# Finding the strain along [100] under uniaxial stress that gives PtSi (Pnma) a set density

Task: find the strain along [100] under uniaxial stress at which the density of PtSi (Pnma) reaches 12.430 g/cm³ within 0.005 g/cm³, using PET-OMAD-S calculations in UPET. Runs are possible only at -1, 0, +1 and +2 %.

At 0 %: 12.462 g/cm³. Because stretching a crystal usually lowers its density, a value that is too high calls for +2 %. Result: 12.391 g/cm³.

Drawing a straight line through the last two results gives roughly +0.9 %. The closest setting, +1 %, yields 12.427 g/cm³. This matches 12.430 g/cm³ within the tolerance. The search ends after three runs.

Here are the runs in the order they were carried out.

| strain (%) | density (g/cm³) |
|---|---|
| 0 | 12.462 |
| 2 | 12.391 |
| 1 | 12.427 |